There are 11 crystals of four elements to choose from. The aim is an effective hole mass of 2.215 mₑ, within 0.060 mₑ. Candidates are calculated one after the other with PBEsol in the unnamed code. We already have the minimum direct gap of each candidate from earlier calculations. The values are as follows.

```
candidate,structure,minimum direct gap (eV)
Hf2GeSnO8,Immm,1.97
GaBiTeO6,P312,2.37
Ca3MgC4N8,R-3m,3.74
Y2ScInN4,Cm,1.30
Al4SbAs2P,P3m1,0.49
AlGa2In2N5,I-4m2,0.83
CuAg2PS4,I-4,1.16
BeAl2SiP4,I-42m,1.17
Al2CuAsTe2,I-4m2,0.83
CsKPb2I6,P4/mmm,1.20
Li4GeCO6,C2,4.33
```

Earlier results for crystals of four elements show a pattern. Those with a larger minimum direct gap mostly have a larger effective hole mass. This guides our choice among them.

We start with GaBiTeO6. The calculation gives 0.620 mₑ. Since the result is too low, the next candidate has a larger minimum direct gap. It is Li4GeCO6, whose minimum direct gap is 4.33 eV. The calculation gives 2.212 mₑ. This is within the tolerance of the target. This crystal is the one we were looking for.